The task is to pick from 11 crystals that contain calcium the one whose volume per atom comes within 0.600 Å³ of 13.285 Å³. Calculations with vdW-DF3-opt2 in Quantum ESPRESSO are run for one candidate at a time. Each candidate is listed below together with its mean atomic mass, which is known beforehand.

| candidate | mean atomic mass (u) |
|---|---|
| CaCu2O2 (I4_1/amd) | 40 |
| CaSnSe2 (P4/mmm) | 79 |
| BaCaLi2Bi2 (P-3m1) | 102 |
| BaSr3CaO5 (Cm) | 52 |
| CaSn3Se4 (Pm-3m) | 89 |
| Ba3SrCaO5 (Cm) | 62 |
| Ba4CaO5 (I4/m) | 67 |
| Ca2AuBrO2 (R-3m) | 65 |
| Sr4CaO5 (I4/m) | 47 |
| CaMoO4 (I4_1/a) | 33 |
| CaSe (rock salt) | 60 |

Among crystals that contain calcium, earlier results show that a higher mean atomic mass mostly goes with a larger volume per atom. This trend helps us decide which candidate to try next.

1. The search opens with Sr4CaO5, whose volume per atom is 16.416 Å³.
2. The value lies above the target, so the next candidate should have a lower mean atomic mass. We take CaMoO4, with 33 u, and obtain 12.913 Å³.

With this result the search ends, since the crystal matches the target of 13.285 Å³.